For Ge2Sn2Se3S (Pm), the biaxial strain in the (001) plane was sought at which the calculated volume per atom equals 25.371 Å³ within 0.040 Å³. All runs used rev-vdW-DF2 in VASP. At 0, +0.8, +1.6 and +2.4 %, and at no other setting, runs could be performed.

A value of 24.817 Å³ is obtained in the first run, at 0 %. Given that stretching a crystal usually gives it more volume, and that the value so far is too low, the next setting is +1.6 %. It gives 25.389 Å³. The result meets the target of 25.371 Å³ within the tolerance, which ends the search.